For ScAlGaInO6 (R3), the task is to find the biaxial strain in the (0001) plane at which the density comes to 5.66 g/cm³, give or take 0.02 g/cm³. The runs were done with PET-OMAD-S in UPET. One thing to be aware of is that the setting cannot be varied freely. Runs are possible at -3, -1.5, 0, +1.5 and +3 % and at no other values.

A first run at 0 % gives 5.62 g/cm³. The current result is too low, and stretching a crystal usually lowers its density. Putting those two together, the next setting to try was -1.5 %. It gave 5.72 g/cm³. No setting hits the target. The results for -1.5 % and 0 %, which are neighbours in the range, bracket 5.66 g/cm³, but neither is within the tolerance. The closer of the two is 0 %, at 5.62 g/cm³. A straight line between them reaches 5.66 g/cm³ at about -0.6 %.